The aim here is to find the volume per atom at which GaSb (zinc blende) has a pressure of -2.9 GPa, give or take 0.3 GPa. Each run uses PBE+D4 in VASP 6.6.1. The available settings are limited to 26.907, 28.052, 29.769 and 30.342 Å³.

We start at 28.052 Å³, which gives 1.0 GPa.

The current value is too high. It is known that a smaller volume means a higher pressure, so 30.342 Å³ is the sensible next setting. It gives -2.7 GPa. That falls within tolerance, which finishes the search in two runs.